# Setting the density of In4BP5 (Cm) by adjusting the share of In replaced by Al

We want the share of In replaced by Al at which In4BP5 (Cm) has a density of 4.54 g/cm³, give or take 0.10 g/cm³, and find it with SevenNet-0 in SevenNet. The runs are restricted to 0, 25, 50, 75 and 100 %. No other settings can be used.

We start at 50 %, which gives 3.64 g/cm³. Too low, then, and with one run there is no telling which direction helps. A run at 0 % follows and yields 4.59 g/cm³. That is within the tolerance, and the search is complete.